Out of 13 crystals that contain tellurium, we look for a crystal whose band gap comes to 1.332 eV, allowing 0.090 eV. Its band gap is computed candidate by candidate with r2SCAN in GPAW 26.7.0. Before these calculations, the crystal structures had been relaxed with a different method, namely PBEsol. The following table gives the known mean atomic mass of each candidate.

\begin{tabular}{lrr}
\hline
candidate & structure & mean atomic mass (u) \\
\hline
Be3HgTe4 & P-43m & 92.3 \\
KFeTe2 & C2/c & 87.5 \\
PbTe & WC type & 167.4 \\
KY3TeSeS3 & P-6 & 67.6 \\
Zn3BeTe4 & P3m1 & 89.4 \\
LiInTe2 & I4/mcm & 94.2 \\
Mn2GaAgTe4 & I-42m & 99.7 \\
SnPbTeSe & P2/m & 133.1 \\
KYTe2 & R-3m & 95.8 \\
Zn3Te2S & I-4m2 & 80.6 \\
LiAlTe2 & I-42d & 72.3 \\
GaIn3Te4 & I-42m & 115.6 \\
Cd2TeS & P-4m2 & 96.1 \\
\hline
\end{tabular}

In earlier results for crystals that contain tellurium, a higher mean atomic mass has mostly been accompanied by a smaller band gap. We use this trend to decide which of the candidates to examine.

The first candidate is Cd2TeS, and its band gap comes out as 0.960 eV. Since the value lies below the target, we turn to a crystal with a lower mean atomic mass, namely KFeTe2 with 87.5 u, and obtain 0.603 eV. The result for KFeTe2 moved away from the target, against the rule of thumb, so the mean atomic mass is clearly not all that counts. The search continues nonetheless. Being below the target, the result points toward a lower mean atomic mass, so we calculate KY3TeSeS3 (67.6 u) and find 1.385 eV. With that, the search is over, since this crystal matches the target within the tolerance after three runs.